### TaAs (I4_1md): adjusting biaxial strain in the (001) plane to reach a set volume per atom

The volume per atom of TaAs (I4_1md) should come to 17.39 Å³, within 0.02 Å³. The biaxial strain in the (001) plane that achieves this is sought with PBE in VASP. Runs are possible only at -2.25, -1.5, -0.75 and 0 %.

A first calculation at 0 % returns 17.64 Å³. So far the result is too high, and stretching a crystal usually gives it more volume. That points to -0.75 %, which gives 17.52 Å³. Drawing a straight line through the last two results puts the target at about -1.56 %. The run at -1.5 %, the nearest setting, gives 17.40 Å³. That is within the tolerance of the target, so the search ends.